This part looks for a crystal among 13 crystals that contain tin whose band gap is 2.00 eV, with a tolerance of 0.08 eV. Candidates are calculated one after the other with PBEsol+D3(BJ), using SIESTA.

The following table shows the mean nearest-neighbour distance of the candidates, which is known from earlier calculations.

| candidate | structure | mean nearest-neighbour distance (Å) |
|---|---|---|
| Si3Sn3N8 | Pm | 1.8251 |
| SiSn3 | P-4m2 | 2.6645 |
| CsLiSnN2 | P-4m2 | 2.2997 |
| MgSnO3 | R32 | 2.0502 |
| GeSn3O8 | Immm | 1.9815 |
| GeSnO4 | Cmmm | 1.9384 |
| SiSn5N8 | Pm | 1.9607 |
| SnSiO4 | Cmmm | 1.8401 |
| Sr6SnPbO2 | Fm-3m | 2.7294 |
| Cu2ZnSnSe4 | I-4 | 2.4179 |
| CdSnO3 | R32 | 2.1231 |
| Sn3N4 | P6_3/m | 2.0392 |
| Si2GeSnO8 | Pm | 1.8359 |

For crystals that contain tin, previous calculations suggest that a larger mean nearest-neighbour distance usually goes together with a smaller value of the band gap. The search made use of this trend.

CdSnO3 is calculated first, with a result of 0.27 eV.

The value is too low. The next choice is therefore Si2GeSnO8, which has a smaller mean nearest-neighbour distance of 1.8359 Å, and its result is 2.01 eV.

The result is within the tolerance, which means this crystal is the answer, found after two runs.